At which pressure does the mean nearest-neighbour distance of Be (hcp) reach 2.16 Å? A deviation of 0.01 Å is allowed. The runs use PBEsol in VASP. The settings at which a calculation may be performed are restricted to 0, 2.5, 5 and 10 GPa.

At 0 GPa, the first run yields 2.21 Å.
So far the result was too high. It is known that pressure usually brings the atoms closer together. That pointed to 5 GPa as the next setting. The run gave 2.18 Å.
The last two runs give a straight line. That line hits the target at roughly 8.3 GPa. So the next run is at 10 GPa. It yields 2.16 Å.
The target is met within the tolerance. That ends the search after three runs.